### Target density of ZrTiSe4 (P2/m) reached through the biaxial strain in the (100) plane

Calculations with PBE+D3(BJ) in VASP are used to find the biaxial strain in the (100) plane at which ZrTiSe4 (P2/m) has a density of 5.617 g/cm³, to within 0.008 g/cm³. No settings other than -1, -0.5, 0, +0.5 and +1 % were considered in the runs.

Starting at 0 %, a value of 5.634 g/cm³ is obtained. So far the value is too high. +1 % is tried next, since stretching a crystal usually lowers its density. It gives 5.551 g/cm³.

Since the target is bracketed by the runs at 0 % and +1 %, the next run is made at +0.5 %, between the two. It yields 5.593 g/cm³. Neither 0 % nor +0.5 %, adjacent among the available settings, gives a result within the tolerance, although the target of 5.617 g/cm³ lies between them. The closest result, 5.634 g/cm³, is obtained for 0 %. The target would be reached at about +0.21 % on a linear estimate.